## Screening crystals of space group I-4 for a target band gap

Search among 8 crystals of space group I-4 for a band gap of 3.084 eV, within 0.100 eV. Method: vdW-DF3-opt2 in Quantum ESPRESSO, one candidate per run.

Previously calculated formation energies of the candidates are as follows.

| candidate | formation energy (eV/atom) |
|---|---|
| ZrSi5N8 | −1.124 |
| Si5GeN8 | −0.991 |
| GaInCdSiAs4 | −0.163 |
| HfSi5N8 | −1.149 |
| Cd4TeSeS2 | −0.570 |
| Mg2SiGeAs4 | −0.284 |
| Si5SnN8 | −0.881 |
| MgZnGaAgS4 | −0.908 |

Among crystals of space group I-4, a higher formation energy mostly goes with a smaller band gap, according to earlier results. The search uses this. First candidate: Si5GeN8. Its band gap is 3.500 eV. Too high. Next is Si5SnN8, with the higher formation energy of −0.881 eV/atom, giving 3.111 eV. This crystal is the one sought. Search complete.